Which of 11 crystals that contain cadmium has a shear modulus of 26.6 GPa, within 0.7 GPa? We calculate the shear modulus for one candidate at a time, with Stillinger-Weber in LAMMPS.

Earlier work gives us the volume per atom for all candidates. The table collects them.

```json
[
  {"candidate": "ZnCd6Te6S", "structure": "Cm", "volume per atom (Å³)": 31.70},
  {"candidate": "Zn4CdTe4S", "structure": "Imm2", "volume per atom (Å³)": 27.54},
  {"candidate": "Zn5CdSe2S4", "structure": "P3m1", "volume per atom (Å³)": 21.61},
  {"candidate": "Zn6Cd6Te2SeS9", "structure": "P31m", "volume per atom (Å³)": 23.90},
  {"candidate": "CdHg2Te2Se", "structure": "P3m1", "volume per atom (Å³)": 31.87},
  {"candidate": "ZnCd4S5", "structure": "Imm2", "volume per atom (Å³)": 23.74},
  {"candidate": "Cd6TeSe3S2", "structure": "Pm", "volume per atom (Å³)": 27.66},
  {"candidate": "ZnCd4HgTe6", "structure": "Pm", "volume per atom (Å³)": 32.93},
  {"candidate": "Cd4HgTe5", "structure": "Imm2", "volume per atom (Å³)": 33.92},
  {"candidate": "Zn2CdHgTe2Se2", "structure": "Pc", "volume per atom (Å³)": 28.15},
  {"candidate": "Cd2Hg2Se3S", "structure": "Pm", "volume per atom (Å³)": 27.16}
]
```

Earlier results for crystals that contain cadmium show that those with a larger volume per atom mostly have a lower shear modulus. We use this to guide the choice.

Candidate one is ZnCd4HgTe6. The calculation gives 19.2 GPa. The value falls short. We choose Zn2CdHgTe2Se2, whose volume per atom of 28.15 Å³ is smaller. The calculation yields 23.3 GPa. A straight line through the last two results puts the target at a volume per atom of about 24.30 Å³. Zn6Cd6Te2SeS9 comes nearest among those left, with 23.90 Å³. It gives 37.0 GPa. We draw a straight line through the last two points. It predicts the target near a volume per atom of 27.13 Å³. The closest remaining candidate is Cd2Hg2Se3S (27.16 Å³). Its result is 26.4 GPa. This crystal meets the target. No further calculation is needed.